# Determination of the biaxial strain in the (010) plane that yields a target mean nearest-neighbour distance in W2MoN3 (Amm2)

Calculations with BLYP in SIESTA are used to find the biaxial strain in the (010) plane at which the mean nearest-neighbour distance of W2MoN3 (Amm2) is 2.1711 Å, within 0.0040 Å. Runs can be performed at -3, -1.5, 0, +1.5 and +3 % and at no other settings.

The search begins at 0 %, where the value is 2.2139 Å.
The current value is too high. It is known that stretching a crystal usually moves its atoms apart. The search therefore moves to −1.5 %, which yields 2.1943 Å.
The straight line through the two most recent results meets the target at roughly −3.3 %. At −3 %, the nearest setting that can be used, the calculation gives 2.1736 Å.
With this result inside the tolerance, the search ends.

The runs described above are listed below in the order in which they were performed.

\begin{tabular}{lr}
\hline
strain (\%) & mean nearest-neighbour distance (Å) \\
\hline
0 & 2.2139 \\
-1.5 & 2.1943 \\
-3 & 2.1736 \\
\hline
\end{tabular}